The volume per atom of GaBPN (P3m1) is to be brought to 12.206 Å³, within 0.040 Å³, by varying the biaxial strain in the (0001) plane. Each run is a PBEsol calculation in Quantum ESPRESSO 7.5. Runs are possible only at the following settings: 0, +1.2, +2.4 and +3.6 %.

First run: 0 %, giving 11.713 Å³. +2.4 % is chosen next, because the value is too low and stretching a crystal usually gives it more volume. It gives 12.219 Å³.

The target 12.206 Å³ is met within the tolerance, and the search ends. Exactly 12.206 Å³ would lie at about +2.34 %, by interpolation between runs.